# Reaching a target distance to the site's neighbours in Si5Ge7 (Cm) by varying the share of Si replaced by In

The task is to find the share of Si replaced by In that brings the distance to the site's neighbours of Si5Ge7 (Cm) to 2.529 Å, within 0.007 Å. Each run is an LDA calculation in VASP. Only the settings 0, 6.67, 10 and 20 % are open to us.

First run: at 0 %, the result is 2.382 Å.

The first run used an extreme setting. Its value is too low. Only settings on one side remain. The next run uses 10 %. It gives 2.546 Å.

Between 0 % and 10 % the value crosses the target. So we choose 6.67 % next, which gives 2.529 Å.

The result is close enough to 2.529 Å. The search is complete after three runs.